The question is at which biaxial strain in the (110) plane the band gap of GeO2 (rutile) reaches 1.850 eV, within 0.030 eV. I answered it with OFR2 calculations in VASP 6.6.1. The choice is limited to -2.25, -1.5, -0.75 and 0 %, so any answer has to be one of those.

A first calculation at 0 % comes out at 1.653 eV. The first run already used the setting at the end of the range, and the value came out too low. That leaves only the settings on one side to try, so the next run was -1.5 %. It gave 2.033 eV. Drawing a straight line through the last two points puts the target near -0.78 %. The closest setting I can use is -0.75 %, and it gives 1.842 eV. The result is within the tolerance around the target, which ends the search after three runs.

All of the runs discussed so far, in the sequence they were performed:

```json
[
  {"strain (%)": 0, "band gap (eV)": 1.653},
  {"strain (%)": -1.5, "band gap (eV)": 2.033},
  {"strain (%)": -0.75, "band gap (eV)": 1.842}
]
```